The biaxial strain in the (001) plane required for a prescribed volume per atom in Si2GeN4 (Cc)

I ask at which biaxial strain in the (001) plane the volume per atom of Si2GeN4 (Cc) reaches 11.14 Å³, within 0.03 Å³, and answer this with GFN1-xTB calculations in tblite 0.8.0. For this question I was limited to -2, -1, 0, +1 and +2 %.

A first calculation at 0 % results in 10.87 Å³.

At this point my result was too low. It is known that stretching a crystal usually gives it more volume, so the next setting I chose was +1 %, and it yielded 11.01 Å³.

From a linear estimate based on the last two runs, I expect the target near +1.9 %. I run the closest available setting, +2 %, and obtain 11.14 Å³.

This is close enough to 11.14 Å³ to meet the tolerance, and I stopped there.